## Selecting from crystals of space group P3m1 on the basis of Debye temperature

The aim is to identify, from 9 crystals of space group P3m1, a crystal whose Debye temperature equals 636.06 K with a tolerance of 10.00 K. Candidates are calculated one after another with MACE-MPA-0 in MACE. Earlier calculations provide the volume per atom for every candidate, as summarised in the following table.

<table>
<tr><th>candidate</th><th>volume per atom (Å³)</th></tr>
<tr><td>MgHg3S2O2</td><td>20.78</td></tr>
<tr><td>Zn8Se3S5</td><td>21.52</td></tr>
<tr><td>CoRh</td><td>12.91</td></tr>
<tr><td>CoCuSbAs</td><td>16.53</td></tr>
<tr><td>Mg4TeS3</td><td>25.91</td></tr>
<tr><td>TiAlN2</td><td>11.27</td></tr>
<tr><td>Co2BrN</td><td>13.63</td></tr>
<tr><td>GeSn3C2</td><td>20.00</td></tr>
<tr><td>Cd3HgSeS3</td><td>27.46</td></tr>
</table>

In the case of crystals of space group P3m1, earlier work shows that a larger volume per atom is largely associated with a lower Debye temperature, and the search is steered accordingly. The search starts with Mg4TeS3, yielding 275.87 K. Since the result lies below the target, the next candidate should have a smaller volume per atom. The choice is CoRh (12.91 Å³), giving 478.44 K. With the value too low, a smaller volume per atom is sought, and TiAlN2 (11.27 Å³) is selected. It returns 640.36 K. As this matches the target within the tolerance, the crystal sought has been found and the search terminates.